For AgMo (Cmmm), I look for the biaxial strain in the (100) plane at which the density comes to 10.156 g/cm³, within 0.008 g/cm³, using MACE-MPA-0 in MACE. Keep in mind that the setup allows -2, -1, 0, +1 and +2 % and nothing else.

The first result, at 0 %, is 10.224 g/cm³. The value so far is too high. Since stretching a crystal usually lowers its density, I move to +2 %, which gives 10.155 g/cm³. This meets the target 10.156 g/cm³ within the tolerance, so no further runs are needed.